I wanted to know at which pressure the lattice parameter b of WMoP2I2 (Pmc2_1) would come to 12.04 Å, within 0.03 Å. This was worked out with rev-vdW-DF2 calculations in VASP 6.6.1. Because runs were possible at 0, 1, 2 and 4 GPa only, the search was restricted to this set of settings.

The first setting tried was 2 GPa, and the result was 12.23 Å.

At this point the value was too high. From physics, pressure usually shortens the lattice parameters. Following this, 4 GPa was run next and gave 12.04 Å.

This result was close enough to the target of 12.04 Å, and the search was stopped after two runs.